### Search among crystals that contain calcium for a wanted maximum zone-centre phonon frequency without LO shift

Which of 15 crystals that contain calcium has a maximum zone-centre phonon frequency without LO shift of 531.1 cm⁻¹, within 20.0 cm⁻¹? To answer this, the maximum zone-centre phonon frequency without LO shift was calculated for one candidate at a time with MACE-MPA-0 in MACE. Each candidate's volume per atom has been obtained in earlier calculations. The values are summarised in the following table.

```json
[
  {"candidate": "BaCaMg2Zn2", "structure": "Amm2", "volume per atom (Å³)": 26.4},
  {"candidate": "KCa2OsO6", "structure": "Fm-3m", "volume per atom (Å³)": 15.3},
  {"candidate": "Ca2ZrSnO6", "structure": "Fm-3m", "volume per atom (Å³)": 13.9},
  {"candidate": "Ca2Zn3O5", "structure": "R3m", "volume per atom (Å³)": 14.6},
  {"candidate": "Ba3CaRu2S9", "structure": "P-3m1", "volume per atom (Å³)": 24.4},
  {"candidate": "Ca2LaTaO6", "structure": "C2/m", "volume per atom (Å³)": 14.6},
  {"candidate": "SrCaNb2O6", "structure": "Fm-3m", "volume per atom (Å³)": 13.4},
  {"candidate": "Ca2LaIrO6", "structure": "R-3", "volume per atom (Å³)": 14.4},
  {"candidate": "CaSc2ZrO6", "structure": "P2_1/c", "volume per atom (Å³)": 13.1},
  {"candidate": "BaCa3O", "structure": "Pm-3m", "volume per atom (Å³)": 30.1},
  {"candidate": "CaCu2GeSe4", "structure": "I-4", "volume per atom (Å³)": 25.1},
  {"candidate": "BaCaIrO4", "structure": "I4mm", "volume per atom (Å³)": 14.5},
  {"candidate": "Ca3GeSe4", "structure": "Pmmm", "volume per atom (Å³)": 25.8},
  {"candidate": "CaAg2O2", "structure": "I4_1/amd", "volume per atom (Å³)": 16.1},
  {"candidate": "Ca2TaSbO6", "structure": "I4/m", "volume per atom (Å³)": 14.0}
]
```

Since, for crystals that contain calcium, a larger volume per atom has mostly been found together with a lower maximum zone-centre phonon frequency without LO shift, this trend served as a guide for the choice.

1. Calculation starts with SrCaNb2O6, which gives 728.4 cm⁻¹.
2. The value lies above the target. The search therefore moves to KCa2OsO6, whose volume per atom of 15.3 Å³ is larger, and obtains 840.8 cm⁻¹.
3. Contrary to the rule of thumb, the value for KCa2OsO6 lies further from the target, which indicates that the volume per atom alone does not decide the outcome. As the value is above the target, Ba3CaRu2S9 is chosen next for its larger volume per atom of 24.4 Å³, and it gives 361.3 cm⁻¹.
4. Below target. Next is CaAg2O2, chosen for its smaller volume per atom (16.1 Å³), with the result 543.9 cm⁻¹.

This matches 531.1 cm⁻¹ within the tolerance, and the search ends with this crystal.